Finding the right share of Ga replaced by In for the volume per atom of GaAlN2 (P3m1)

In this part we want to find the share of Ga replaced by In at which the volume per atom of GaAlN2 (P3m1) reaches 12.71 Å³, within 0.10 Å³. To answer this we ran calculations with LDA in CP2K 2026.2. Our choice was restricted to the settings we could actually run, which were 0, 33.3, 66.7 and 100 %.

We started at 66.7 % and got 11.97 Å³. Since this is too low and we do not yet know which way the value changes, we also ran 33.3 %, which gives 11.30 Å³. The last step went the wrong way, so we tried 100 %, on the other side. It gives 12.66 Å³. This meets the target of 12.71 Å³ within the tolerance, which ends the search.